Using SevenNet 0.13.0 with SevenNet-l3i5+D3(BJ), we search for the share of Mg replaced by Zn that brings the density of MgF2 (P4_2/mnm) to 3.6 g/cm³ within 0.1 g/cm³. The accessible settings are restricted to 0, 25, 50, 75 and 100 %.

At 0 %, the result is 3.1 g/cm³. Since the first run used an end setting and fell short, the remaining candidates lie on one side only. The next run, at 25 %, gives 3.6 g/cm³. With this result within tolerance, the search for 3.6 g/cm³ ends.